Young's modulus of crystals of three elements: search for a target value

Among 13 crystals of three elements, one with a Young's modulus of 90 GPa, to within 10 GPa, is sought. Each candidate is calculated in turn with PET-OMat-S in UPET.

Below is the volume per atom of each candidate, taken from earlier calculations.

| candidate | structure | volume per atom (Å³) |
|---|---|---|
| LiGaSe2 | I-42d | 24.054 |
| In2CoAu | Cmmm | 20.436 |
| MnFe2Ni9 | Cmmm | 11.107 |
| MnCrP8 | C2 | 14.578 |
| Ta4NbC4 | I4/m | 12.332 |
| Cd4TeS3 | Pmm2 | 28.438 |
| MnFeP2 | Cc | 11.653 |
| CsV2P2 | I4/mmm | 23.747 |
| Zn5Te2S3 | I-4m2 | 23.681 |
| HfMo2N3 | C2/m | 10.707 |
| MnNi4Ge3 | Im-3m | 12.548 |
| Ca2AsBr | P-6m2 | 33.550 |
| SiGePb2 | R3m | 32.290 |

For crystals of three elements, earlier results link the volume per atom to the Young's modulus: where the volume per atom is larger, the Young's modulus is mostly lower. The choice of candidates follows this.

A first calculation for HfMo2N3 yields 439 GPa.

This is too high, so a crystal with a larger volume per atom is next: SiGePb2, at 32.290 Å³. It gives 62 GPa.

A straight line through the last two points suggests a volume per atom of about 30.687 Å³, so Cd4TeS3, with 28.438 Å³, is next. It gives 44 GPa.

Contrary to the rule, Cd4TeS3 leads away from the target. The volume per atom alone does not decide the outcome, and the search continues. With the value too low, the next candidate is LiGaSe2, with a smaller volume per atom (24.054 Å³). It yields 47 GPa.

With the value too low, the next candidate is In2CoAu, with a smaller volume per atom (20.436 Å³). It yields 83 GPa.

This is the crystal sought. The search took five runs.